Task: find, among 15 crystals that contain nickel, a crystal whose Young's modulus is 169.55 GPa (tolerance 2.00 GPa). Method: EAM, program: LAMMPS, one candidate per run. The table gives the mean nearest-neighbour distance of the candidates, taken from earlier calculations.

| candidate | mean nearest-neighbour distance (Å) |
|---|---|
| AlCoNi (P3m1) | 2.48 |
| Fe4Co2NiPd (Pmma) | 2.52 |
| CoNiPdPt (P2/m) | 2.61 |
| Ni3Pd (Pmmm) | 2.51 |
| FeCoNiPd (R3m) | 2.53 |
| Fe2Ni5Pt (P4/mmm) | 2.50 |
| Fe3Ni8Pt (Pmmm) | 2.49 |
| FeCo3Ni (Cm) | 2.50 |
| Co4NiPt2 (C2/m) | 2.50 |
| NiCu6Pt (P4/mmm) | 2.53 |
| Co2NiPt (C2/m) | 2.51 |
| NiCu2Pt (C2/m) | 2.51 |
| FeCoNi5Pt (Immm) | 2.50 |
| Co2Ni2Cu3Pd (Pmm2) | 2.52 |
| Fe2Ni5 (C2/m) | 2.43 |

Among crystals that contain nickel, a larger mean nearest-neighbour distance has mostly gone with a lower Young's modulus in earlier results. The search uses this as a guide. We start with Ni3Pd. The result is 151.71 GPa. Since the value is below the target, we move to a smaller mean nearest-neighbour distance and take Fe2Ni5Pt, whose mean nearest-neighbour distance is 2.50 Å. The result is 170.32 GPa. The tolerance is met, and the search ends with this crystal.